Which pressure gives YCd3 (Fm-3m) a mean nearest-neighbour distance of 3.091 Å, within 0.003 Å? To find out, we ran optB88-vdW calculations in CP2K at several settings. Only the settings 0, 1, 2, 3 and 4 GPa were available for the runs.

At 0 GPa, the starting point, the result is 3.123 Å. With the value too high, the choice of the next setting follows from the fact that pressure usually brings the atoms closer together. Accordingly, 1 GPa is tried next, and it yields 3.106 Å.

From a straight line through the latest two values, the target falls at roughly 1.9 GPa. Running the nearest setting, 2 GPa, gives 3.091 Å. Since this matches the target of 3.091 Å within the tolerance, no further runs are needed.